Which of 11 crystals of space group P4/nmm has a density of 7.542 g/cm³, within 0.400 g/cm³? To answer this, the density of one candidate after another is calculated with PET-OMat-S in UPET. For all candidates, the mean atomic mass is known in advance, as shown below.

```
candidate,mean atomic mass (u)
TiAg,78
NbSiAs,65
CoNiPt,104
NiAg2Sn,98
FeCo,57
CrAl,39
AlCu,45
MgMnGe,51
KLiTe,58
CoIr,126
ZrCuGe2,75
```

Among crystals of space group P4/nmm, a higher mean atomic mass has mostly gone together with a higher density in earlier results, and the search uses this as a guide.

The search starts with NbSiAs. Its calculated density is 6.600 g/cm³.

To raise the value toward the target, we move to a higher mean atomic mass with ZrCuGe2, whose mean atomic mass is 75 u. Its result is 7.443 g/cm³.

Its result matches the target of 7.542 g/cm³ within the tolerance, so the search stops after two runs with this crystal.